**Net spin moment per atom as a selection criterion for crystals of space group P4/mmm**

This entry seeks a crystal with a net spin moment per atom of 0.281 μB, within 0.040 μB, among 14 crystals of space group P4/mmm. Each candidate is calculated in turn with PBEsol, using Quantum ESPRESSO. The density of states near the Fermi level of each candidate is known from earlier calculations and is listed below.

| candidate | DOS within 0.2 eV of the Fermi level (states/eV per atom) |
|---|---|
| TiMnPb2O6 | 0.2 |
| CoNi6Cu | 1.2 |
| NbZn2Fe | 0.5 |
| Mn6ZnAgN2 | 0.8 |
| ZnNiPt2 | 1.0 |
| Sr2VFeO6 | 0.3 |
| Mn6ZnGaC2 | 0.8 |
| TiNbPb2O6 | 0.2 |
| Sr2VCoO6 | 0.4 |
| Sr2HfCrO6 | 0.4 |
| Al4CoNiRh2 | 0.5 |
| TiVPb2O6 | 0.2 |
| CdCoO3 | 0.6 |
| MnCoPt6 | 1.2 |

The choice is guided by earlier results for crystals of space group P4/mmm, in which a higher density of states near the Fermi level is mostly accompanied by a larger net spin moment per atom.

The first candidate is MnCoPt6, with a net spin moment per atom of 0.934 μB.

With the result above the target, CdCoO3 follows, having a density of states near the Fermi level of 0.6 states/eV per atom, which is lower. Its result is 0.480 μB.

From the last two results, a linear estimate suggests a density of states near the Fermi level of about 0.3 states/eV per atom. The remaining candidate nearest to this is Sr2VFeO6 (0.3 states/eV per atom), giving 0.313 μB.

That result is within the tolerance, and this crystal is therefore the one sought.